### Screening of crystals of space group Pm for a specified density

Using r2SCAN+D3(BJ) in the unnamed plane-wave code, we calculated the density for one candidate at a time in order to find which of 8 crystals of space group Pm reaches 7.6 g/cm³ within 0.1 g/cm³.

The candidates and their known mean atomic masses are listed in the table below.

| candidate | mean atomic mass (u) |
|---|---|
| Sc3AlN4 | 27.23 |
| W2Mo2Te5Se3 | 119.54 |
| ZrPtSe2S2 | 84.73 |
| ZrTiSe2S4 | 53.16 |
| VMo3Te8 | 113.30 |
| NbSO | 46.99 |
| Hf2WMoSe3S5 | 86.17 |
| BiSb3Se4S2 | 95.43 |

For crystals of space group Pm, previous calculations indicate that those with a higher mean atomic mass mostly also have a higher density, and the next candidate was chosen on this basis. Sc3AlN4 was calculated first, with a density of 3.6 g/cm³. With the result below the target, the search moved to VMo3Te8, whose mean atomic mass is higher at 113.30 u, and obtained 7.6 g/cm³. The search therefore converged on VMo3Te8, which gave 7.6 g/cm³, after two runs.